This search looks among 12 crystals of space group P4/nmm for one whose volume per atom equals 14.30 Å³, within 0.60 Å³. Candidates are calculated one after the other with PBE in the unnamed plane-wave code.

For all candidates, the mean atomic mass is available before the search begins. The values are as follows.

| candidate | mean atomic mass (u) |
|---|---|
| TiH5 | 9 |
| BaMgPF | 53 |
| Ga2As | 71 |
| MgZn4O | 50 |
| BaMgSbF | 76 |
| BaMgAsF | 64 |
| Zn2S | 54 |
| RbBiAs | 123 |
| NbCl | 64 |
| ZrFeOs | 112 |
| Co2Br | 66 |
| In6As | 109 |

For crystals of space group P4/nmm, earlier results indicate that the volume per atom is mostly larger where the mean atomic mass is higher. The search uses this to decide which candidate to try.

For the first candidate, BaMgSbF, the calculation gives 26.51 Å³. Since the value is too high, a candidate with a lower mean atomic mass is chosen next. This is TiH5, whose mean atomic mass is 9 u, and its result is 10.71 Å³. The result is below the target. The search therefore moves to a crystal with a higher mean atomic mass, MgZn4O (50 u), which gives 13.90 Å³. This time the calculation gives 13.90 Å³ for MgZn4O, which meets the target, so the search stops here.